Which biaxial strain in the (001) plane gives ZnSe (zinc blende) the wanted density

The aim was to find the biaxial strain in the (001) plane at which the density of ZnSe (zinc blende) reached 5.197 g/cm³, within 0.007 g/cm³. Calculations with RPBE+D3 in GPAW were used. Runs were possible only at -2, -1, 0, +1 and +2 %.

Run 1 was made at 0 % and gave 5.254 g/cm³. The value so far was too high. Since stretching a crystal usually lowers its density, the next run used +1 %, which gave 5.216 g/cm³. Since the last step had not gone far enough, the search continued to +2 %, which gave 5.183 g/cm³. The target, 5.197 g/cm³, was bracketed by +1 % and +2 % but not reached within the tolerance by either. Of the two, +2 % was closer and gave 5.183 g/cm³. On a straight line between the results, the target fell at about +1.6 %.